## Search among crystals of four elements for a crystal with a given Debye temperature

Candidates from 13 crystals of four elements are calculated one by one with r2SCAN in the unnamed code until one has a Debye temperature of 698.3 K within 20.0 K.

The volume per atom of each candidate, known from earlier calculations, is listed below.

| candidate | volume per atom (Å³) |
|---|---|
| Sc2Ag2TeSe3 (Fmm2) | 29.052 |
| HfTi2CN2 (P-3m1) | 10.523 |
| Al4SbAsP2 (Cm) | 23.153 |
| Cd5HgSeS5 (P31m) | 26.050 |
| Ti2GeSnO8 (Immm) | 10.562 |
| Zr2GeSnO8 (I-42m) | 10.916 |
| YSc4InN6 (Cm) | 12.153 |
| BaCuAgO2 (C2/c) | 17.477 |
| Sc2AlInN4 (Pmmm) | 10.978 |
| TiAlCuW (F-43m) | 14.644 |
| TiMoSi2Ge2 (F222) | 14.582 |
| Y3Sc2InSb6 (P3m1) | 28.206 |
| Th4As3PTe4 (I-42m) | 27.416 |

Previous results for crystals of four elements link a larger volume per atom mostly to a lower Debye temperature, and the choice is based on this. For the first candidate, BaCuAgO2, the Debye temperature is 235.7 K. The value falls short of the target, so HfTi2CN2, with a smaller volume per atom of 10.523 Å³, comes next and gives 710.7 K. This result is within tolerance of the target, so this is the crystal sought.